One candidate at a time, the shear modulus of 10 crystals of space group Fm-3m is calculated with PBEsol in GPAW until one comes to 21.6 GPa, within 4.0 GPa.

From earlier calculations, the volume per atom values are as follows.

| candidate | volume per atom (Å³) |
|---|---|
| TaNb3 | 17.527 |
| Cs2AgAsBr6 | 31.632 |
| K2NaInF6 | 15.760 |
| Ta3Nb | 17.640 |
| Cs2PtCl6 | 29.308 |
| La2MnGa6 | 19.459 |
| Cs2NbSbO6 | 13.753 |
| BaSrTi2O6 | 12.255 |
| Li3As | 14.300 |
| Rb2KScF6 | 18.223 |

The choice follows a trend seen in earlier results for crystals of space group Fm-3m: where the volume per atom is larger, the shear modulus is mostly lower.

1. The first candidate is Rb2KScF6, with a calculated shear modulus of 8.2 GPa.
2. The result falls short of the target. Next is a crystal with a smaller volume per atom, K2NaInF6 (15.760 Å³), which gives 22.6 GPa.

This is the crystal that was looked for, after two runs.